Which share of Zn replaced by Cd gives ZnO (wurtzite) a transverse speed of sound of 1.925 km/s, to within 0.070 km/s? r2SCAN runs in the unnamed code settle this. Runs are possible only at the following settings: 0, 33.3, 50, 83.3 and 100 %.

A first run at 33.3 % yields 2.261 km/s.

The value is above the target, but one run cannot show the direction. At 50 % the result is 2.056 km/s.

The step helped but did not reach the target. A run further on, at 83.3 %, yields 1.716 km/s.

Neither 50 % nor 83.3 %, which are neighbours, gives a result within the tolerance of the target, although 1.925 km/s lies between their results. The best is 50 % at 2.056 km/s. Interpolating linearly gives about 63 % for the target.